Which of 11 crystals that contain sulfur has a band gap of 1.78 eV, within 0.10 eV? Candidates are calculated one by one, using GLLB-SC in GPAW. Relaxed structures from PBE served as the starting point for these calculations.

Each candidate's mean atomic mass is known in advance, as shown here.

```
candidate,mean atomic mass (u)
Ga2CS (R3m),45.9
MgSnPb4Se2S4 (Pm),104.8
Al2HgS4 (spinel),54.7
Cd8TeSe6S (F-43m),95.8
BaZrS3 (Pnma),64.9
Mg2SeS (Pmc2_1),39.9
HfSnPb2S6 (Pmm2),90.4
MgZn5S6 (Cm),45.3
ZnCd2Se2S (Cm),80.0
CdPbSeS (R3m),107.7
Cd4Te2SeS (Pm),102.0
```

Earlier results for crystals that contain sulfur show that those with a higher mean atomic mass mostly have a smaller band gap. This guides the choice of candidates. First candidate: MgSnPb4Se2S4, giving a band gap of 0.65 eV. This is below the target, so a crystal with a lower mean atomic mass was chosen next: ZnCd2Se2S, whose mean atomic mass is 80.0 u. It gives 1.72 eV. The result lies within tolerance of the target of 1.78 eV, so the search closes with this crystal.